At which strain along [010] under uniaxial stress does the minimum direct gap of Ge3SnSe3S (Pm) reach 0.946 eV, within 0.007 eV? We answer this with a series of rSCAN calculations in GPAW 26.7.0. Before these calculations, the structures had been relaxed with rev-vdW-DF2. Only the settings 0, +1.2, +2.4 and +3.6 % were available for the calculations, and any answer must be drawn from them.

Starting at +1.2 %, the calculation returns 1.028 eV. The value is too high. Because one run cannot indicate the direction, a second one at +3.6 % is needed, and it gives 0.925 eV. Because the target lies between the results for +1.2 % and +3.6 %, we place the next run at +2.4 %, which gives 0.949 eV. This lies within the tolerance, so the search ends here. Interpolated between the calculated settings, the point giving exactly 0.946 eV lies at about +2.55 %.